Which of 12 crystals of space group P-3m1 has an effective electron mass of 0.531 mₑ, within 0.010 mₑ? To answer this, the effective electron mass is calculated for one candidate at a time with LDA in FLEUR. The crystal structures were relaxed beforehand with PBE. For each candidate, the minimum direct gap is known from earlier calculations and is given here.

```
candidate	minimum direct gap (eV)
MgPb2Te2Se	0.7
ScAlAg2O4	2.1
YIn2N3	0.8
AlGa2N3	2.2
ScInN2	1.0
Sc2AlN3	1.7
YGa2N3	1.2
AlGaCu2O4	1.9
SnPb2Te2Se	0.4
RbLiCu2Te2	0.5
AlIn2N3	1.0
Mg2PbSe2S	1.4
```

For crystals of space group P-3m1, earlier results indicate that the effective electron mass is mostly larger where the minimum direct gap is larger. This trend guides the choice.

The search starts with ScInN2, whose effective electron mass is found to be 0.348 mₑ. The value is below the target. Moving to a larger minimum direct gap, the search turns to AlGaCu2O4 (1.9 eV), which gives 0.524 mₑ. That crystal meets the target of 0.531 mₑ, and the search stops here.